Adjustment of the strain along [001] under uniaxial stress to reach a chosen phonon-limited resistivity at 300 K for WSi2 (I4/mmm)

At what strain along [001] under uniaxial stress does the phonon-limited resistivity at 300 K of WSi2 (I4/mmm) reach 14.01 μΩ cm, to within 0.20 μΩ cm? This is answered with a series of PBEsol calculations in the unnamed plane-wave code. No intermediate settings are available, as runs are limited to -1.5, 0, +1.5 and +3 %.

The search begins with a run at +1.5 %. The result is 12.14 μΩ cm.

Too low. A single run cannot indicate the direction of change, so we try +3 % next, which gives 13.99 μΩ cm. With this value inside the tolerance, the workflow finishes.